The pressure at which the maximum zone-centre phonon frequency without LO shift of HfN (rock salt) reaches 495 cm⁻¹, within 1 cm⁻¹, is sought by calculations with PBE in VASP. Calculations are available for 0, 1.5, 3 and 6 GPa only.

The first calculation, at 0 GPa, results in 488 cm⁻¹. A value that is too low was obtained in the first run, which used the extreme setting. Only one side is therefore left, and 1.5 GPa is run next, giving 493 cm⁻¹. The last step went the right way but not far enough, so 3 GPa, further on, is tried next. It gives 499 cm⁻¹. No available setting gives a value within the tolerance. The target of 495 cm⁻¹ lies between the results for 1.5 GPa and 3 GPa, which are neighbours. Of these, 1.5 GPa is closer, at 493 cm⁻¹, and a linear estimate places the target at about 2.0 GPa.